This section searches 12 films that contain gallium for a crystal with an ionisation energy of 5.71 eV, to within 0.05 eV. Each candidate in turn is calculated in GPAW with HSE06@PBE. Geometries were taken from an earlier relaxation with PBEsol.

Values of the band gap, known from earlier calculations, are available for all candidates and are gathered below.

```
candidate            crystal structure                    film  band gap (eV)
AlGaIn3P5(010)                      Cm                   8.1 Å           1.95
Ga2InN3(110)                    Cmc2_1                   9.9 Å           2.12
Ga2In2Sb3As(11-20)                   –  9 Å, As at the surface           1.50
AlGa2P2N(100)                     Imm2                   3.6 Å           1.97
Al4GaP5(100)                       I-4                   8.6 Å           1.29
AlGa2AsP2(100)                   I-4m2                   5.9 Å           0.89
LiGaO2(11-20)                     R-3m                   4.4 Å           3.65
GaInN2(100)                     Pmn2_1                   8.4 Å           1.85
AlGa3SbAs3(010)                     Cm                   4.1 Å           2.13
GaAlAs2(11-20)                     R3m                  10.0 Å           1.35
Al2Ga2P2NCl3(100)                    –  10 Å, N at the surface           3.03
Al3Ga5In2N10(11-20)                  –  8 Å, In at the surface           2.52
```

Previous results for films that contain gallium indicate that a larger band gap mostly comes with a higher ionisation energy. Candidates are chosen with this in mind. For Ga2InN3(110), the first candidate, the calculation gives 6.24 eV. This is too high, so a crystal with a smaller band gap comes next: GaAlAs2(11-20), with 1.35 eV. It gives 5.49 eV. A straight line through the last two results puts the target at a band gap of about 1.58 eV. Of the crystals left, Ga2In2Sb3As(11-20) comes nearest, at 1.50 eV, and gives 5.14 eV. The result for Ga2In2Sb3As(11-20) moved away from the target, against the rule of thumb, so the band gap is evidently not all that counts. The search therefore continues. Being too low, the value points to a larger band gap. Accordingly, AlGa2P2N(100) (1.97 eV) is calculated next, giving 5.72 eV. That matches the target of 5.71 eV within the tolerance, so this is the crystal that was looked for.